The minimum direct gap of 14 sheets that contain zirconium is calculated one candidate at a time, with LDA in CP2K, until one reaches 0.99 eV within 0.07 eV.

The table gives the mean nearest-neighbour distance of every candidate from earlier calculations.

```
candidate	form	mean nearest-neighbour distance (Å)
Zr2Se3S	2 layers	2.59
ZrTiSnS6	single layer	2.44
ZrBr2	single layer	2.71
ZrTiSn2S8	2 layers	2.44
ZrBrN	2 layers	2.32
ZrPbS2F2	single layer	2.38
ZrTiSn2Se8	single layer	2.58
ZrS2	turned 180°, S over S	2.53
Zr3Se2S4	2 layers	2.55
ZrVPTe2	single layer	2.57
ZrNCl	3 layers	2.31
ZrAsBr	parallel, As over Br	2.65
ZrI2	single layer	2.90
ZrCl2	single layer	2.57
```

Among sheets that contain zirconium, those with a larger mean nearest-neighbour distance have mostly had a smaller minimum direct gap in earlier results, and the search uses this.

For Zr2Se3S, the first candidate, the minimum direct gap is 0.30 eV.

The value falls short of the target, so the next candidate has a smaller mean nearest-neighbour distance. ZrPbS2F2, at 2.38 Å, gives 2.07 eV.

The last two results, joined by a straight line, suggest a mean nearest-neighbour distance of about 2.51 Å. The nearest candidate still available is ZrS2 at 2.53 Å. It gives 1.51 eV.

This is too high, so the next candidate has a larger mean nearest-neighbour distance: ZrTiSn2Se8, with 2.58 Å. It gives 0.48 eV.

The value lies below the target, so Zr3Se2S4 is chosen for its smaller mean nearest-neighbour distance, 2.55 Å. It yields 0.71 eV.

No candidate was found for the target of 0.99 eV. The expected mean nearest-neighbour distance lies between 2.53 Å and 2.55 Å, as set by the results and the search rule, and no untried candidate has a value there. Zr3Se2S4 came closest, with 0.71 eV.